We search for the pressure that brings the lattice parameter a of Ba2ZrTaO6 (P4/mmm) to 4.0979 Å, within 0.0030 Å, using PBE+rVV10L calculations in VASP 6.6.1. The available settings are limited to 0, 2.5, 5 and 7.5 GPa.

The run at 0 GPa comes first and gives 4.1539 Å. The current value is too high, and pressure usually shortens the lattice parameters. The search therefore moves to 2.5 GPa, which yields 4.1341 Å. By linear estimate from the last two runs, the target lies at about 7.1 GPa. The run at 7.5 GPa, the nearest setting available, gives 4.0981 Å. This is within tolerance of the target, 4.0979 Å, and the search ends after three runs.

All runs so far, in chronological order:

| pressure (GPa) | a (Å) |
|---|---|
| 0 | 4.1539 |
| 2.5 | 4.1341 |
| 7.5 | 4.0981 |